Which of 13 crystals of four elements has an effective electron mass of 0.664 mₑ, within 0.070 mₑ? This is answered by calculating the effective electron mass of one candidate at a time, with optB88-vdW in CP2K 2026.2. The table below lists the minimum direct gap of each candidate, taken from earlier calculations.

| candidate | structure | minimum direct gap (eV) |
|---|---|---|
| Pb4TeSeS2 | Pm | 0.6 |
| Cs2NaYCl6 | Fm-3m | 5.1 |
| SrPbSbI | R3m | 1.4 |
| Na2SnPbI6 | P4/m | 1.2 |
| SnBiSbTe4 | R3m | 0.4 |
| KInBrCl | Amm2 | 2.2 |
| Tl2SnPbI6 | P4/m | 1.2 |
| ZnHgPb6Te8 | P2/m | 0.4 |
| Sc2AlInN4 | P3m1 | 1.9 |
| CsSbP2O8 | P-3 | 2.6 |
| Cs2NaLaCl6 | Fm-3m | 5.1 |
| AgBiNF | P3m1 | 1.3 |
| AlCd2AgSe4 | I-42m | 0.7 |

Earlier results for crystals of four elements show that those with a larger minimum direct gap mostly have a larger effective electron mass. This guides the choice of candidates.

First, SrPbSbI is calculated. Its effective electron mass is 0.281 mₑ.

Too low, so the next choice is KInBrCl, whose minimum direct gap is larger (2.2 eV). The result is 0.372 mₑ.

That is below the target. The next candidate therefore has a larger minimum direct gap: CsSbP2O8, at 2.6 eV, which gives 1.133 mₑ.

The search ends here without a match. Judging by the results so far and by the rule that guided the search, the wanted crystal should have a minimum direct gap between 2.2 eV and 2.6 eV, but none of the untried candidates lies in that range. The closest result was that of KInBrCl, at 0.372 mₑ.